Calculations with vdW-DF-cx in SIESTA were performed for one candidate at a time, to identify which of 10 crystals with the Heusler structure has a lattice parameter a of 6.027 Å within 0.020 Å. Known values of the mean atomic mass for the candidates are as follows.

| candidate | mean atomic mass (u) |
|---|---|
| LiGa2Rh | 62.3 |
| AuPd2Bi | 154.7 |
| LiAl2Rh | 41.0 |
| Li2CuAs | 38.1 |
| Ni2AgSn | 86.0 |
| LuInCu2 | 104.2 |
| InAuPd2 | 131.2 |
| Li2AgAu | 79.7 |
| LiLuCu2 | 77.3 |
| TiFe2Sn | 69.6 |

Among crystals with the Heusler structure, a higher mean atomic mass has mostly gone with a larger lattice parameter a in earlier results, and the selection was made accordingly. Starting with LiGa2Rh, the lattice parameter a comes out as 6.055 Å. This is above the target, so a crystal with a lower mean atomic mass was chosen next: LiAl2Rh, whose mean atomic mass is 41.0 u. It gives 6.039 Å. This crystal meets the criterion, and the search stops here.